The question addressed here is which biaxial strain in the (001) plane yields a mean nearest-neighbour distance of 1.887 Å for AlInCu2O4 (C2/m), within 0.001 Å. It is answered by PBEsol calculations in the unnamed code. The settings accessible to the calculations are restricted to -1, -0.5, 0, +0.5 and +1 %.

A first run at 0 % gives 1.882 Å. The last value was found to be too low. This points to the side of +1 %, because stretching a crystal usually moves its atoms apart, and a value of 1.893 Å was obtained with that setting.

Assuming a linear dependence between the last two points, the target would be reached at about +0.45 %. At +0.5 %, the nearest setting available, 1.887 Å is obtained. The target value, 1.887 Å, is thus reached within the tolerance, and the search was stopped.